Our question concerns BN (zinc blende): which isotropic strain yields a band gap of 4.88 eV within 0.01 eV? We proceed by running r2SCAN calculations in the unnamed plane-wave code. Calculations are available only at 0, +0.5, +1, +1.5, +2, +2.5 and +3 %, so the answer has to be one of these settings.

We begin at +1 % and obtain 4.96 eV. This is too high, and a single run does not tell us which way to move, so a second run is made at 0 %. It gives 5.00 eV. From a straight line through the two latest points, the target should lie at roughly +3.00 %. A run at +3 %, the nearest setting to this, yields 4.88 eV. This lies within the tolerance, so 4.88 eV counts as reached after three runs in total.